### Finding the thickness of a film with (010) faces at which Al2GaN3 (Imm2) reaches a target mean nearest-neighbour distance

Finding the thickness of a film with (010) faces at which the mean nearest-neighbour distance of Al2GaN3 (Imm2) is 1.8351 Å, within 0.0020 Å, took several PBEsol calculations in Quantum ESPRESSO 7.5, which I describe below. I should add that I can only run the calculations at 4.7, 9.4, 14.1 and 18.7 Å and at nothing in between.

My starting point was 9.4 Å, and the result there was 1.8589 Å.

It was too high, and without a second point I had no idea which way to go, so I ran 14.1 Å as well, giving 1.8740 Å.

This was in the wrong direction, so I switched to 4.7 Å, on the other side, and got 1.8347 Å.

Since this lies within the tolerance, the search was complete after three runs.